**Looking for the pressure that gives CdSnO2 (P2_1/m) the wanted lattice parameter c**

Looking for the pressure that puts the lattice parameter c of CdSnO2 (P2_1/m) at 7.6067 Å to within 0.0070 Å, using PET-MAD-S 1.6+D3(BJ) calculations in UPET 0.3.1. The available settings are limited to 0, 2, 4 and 8 GPa, and the answer must be sought among these.

Run 1 at 0 GPa gives 7.6611 Å.

With the value too high and knowing that pressure usually shortens the lattice parameters, we step over to 4 GPa. That run gives 7.6048 Å.

Close enough to 7.6067 Å, so we're done.

If we interpolate between the runs, the exact value of 7.6067 Å falls at about 3.87 GPa.